Here we search among 11 crystals of space group P3m1 for a crystal with a minimum optical phonon frequency of 63.32 cm⁻¹, give or take 4.00 cm⁻¹. Each candidate is calculated separately with PBEsol in VASP. For each candidate we also know the bulk modulus from previous calculations. These values are collected in the following table.

| candidate | bulk modulus (GPa) |
|---|---|
| Al3GaIn2Sb6 | 49 |
| CuInS2 | 85 |
| Zn2CdTe3 | 47 |
| WMoSiB | 256 |
| Ag2ICl | 34 |
| HfMoSi | 157 |
| ZnSnAsP | 62 |
| Ga2BSb3 | 62 |
| YAgS2 | 73 |
| In2AuPd2 | 124 |
| ZnCd5Se3S3 | 58 |

Earlier results for crystals of space group P3m1 show that those with a higher bulk modulus mostly have a higher minimum optical phonon frequency as well, and we can use this to guide our choice.

To get started, we calculate Zn2CdTe3 and obtain 30.27 cm⁻¹.

This is too low, so we next try a crystal with a higher bulk modulus: CuInS2, whose bulk modulus is 85 GPa. It gives 71.26 cm⁻¹.

A linear estimate from the last two results gives a bulk modulus of about 78 GPa. The closest remaining candidate is YAgS2, at 73 GPa. The result is 66.08 cm⁻¹.

So this is the crystal we were looking for, with a result close enough to 63.32 cm⁻¹. The search took three runs.